Tuning PtGe (Pnma) to a set lattice parameter c through the share of Pt replaced by Pd

Question: at which share of Pt replaced by Pd does the lattice parameter c of PtGe (Pnma) reach 6.247 Å, within 0.007 Å? Calculations with SevenNet-l3i5 in SevenNet 0.13.0 answer it. Runs are available only at 0, 25, 50, 75 and 100 %.

The search starts at 0 %. The result is 6.186 Å. Since the first value was too low and came from an end setting, the search can only move one way. It moves to 50 %, which gives 6.261 Å.

Since the target falls between the runs at 0 % and 50 %, 25 % is tried next. It gives 6.228 Å. Settings 25 % and 50 % bracket the target of 6.247 Å. Both miss the tolerance. 50 % comes closest, with 6.261 Å. The target would be reached at about 39 % on a straight line between them.